Using VASP with PBEsol, we screen 11 crystals of 5 elements one by one for a volume per atom of 10.8 Å³ within 0.7 Å³.

Known values of mean atomic mass for all candidates are given below.

```
candidate,structure,mean atomic mass (u)
Al2Tl2SbAsP2,Pm,90
Ba2Ca2BiSbS,I4mm,103
NaLiAlCoO4,Cm,22
CaZrTiPbO6,P4mm,48
KNaMn2Fe2As4,Cmm2,58
Hf2TiNb2C2N3,Imm2,66
RbGa2TlTe2Se2,F222,105
Sc2GaIn3Cu6O12,P-31m,45
Al2Ga2In4Sb3As5,Amm2,87
Na2Ga2SiGe3O12,P1,31
BaSrZrPbO6,P4_2/mmc,62
```

Earlier results for crystals of 5 elements show that a higher mean atomic mass mostly goes with a larger volume per atom, which guides the choice.

The first candidate, KNaMn2Fe2As4, gives 18.3 Å³. The result exceeds the target. Next is Na2Ga2SiGe3O12, with a lower mean atomic mass of 31 u, which yields 11.3 Å³. This crystal meets the target of 10.8 Å³, ending the search after two runs.